### Target band gap: a search among crystals that contain chromium

Goal: find among 12 crystals that contain chromium one with a band gap of 4.306 eV within 0.200 eV. Candidates are calculated one after another using HSE06 in VASP 6.6.1. Relaxation of the structures preceded these runs and used PBE. The mean atomic mass is already known for every candidate:

| candidate | structure | mean atomic mass (u) |
|---|---|---|
| K2MgCrF6 | I4/mmm | 27 |
| LiCrO2 | C2/m | 23 |
| KCrF3 | C2/m | 30 |
| CrCuS2 | R3m | 45 |
| CrAl3O6 | R3 | 23 |
| Nb2CrWN4 | P-3m1 | 60 |
| YCrO3 | R-3c | 38 |
| LaCrO3 | R-3c | 48 |
| MgCr4Se8 | R3m | 66 |
| K3Cr2AgO8 | P-3m1 | 33 |
| Rb2KCrF6 | Fm-3m | 38 |
| LaCr2BO6 | R32 | 35 |

Guide for this search: among crystals that contain chromium, those with a higher mean atomic mass mostly have a smaller band gap. This comes from earlier results.

First: CrCuS2. Result: 1.159 eV.

The value is too low, so the search moves to a lower mean atomic mass. LiCrO2 has 23 u, and its result is 4.720 eV.

Drawing a straight line through the last two results gives a mean atomic mass of about 26 u. K2MgCrF6, at 27 u, is the nearest candidate left. Its result is 4.415 eV.

This crystal fits. The search is complete after three runs.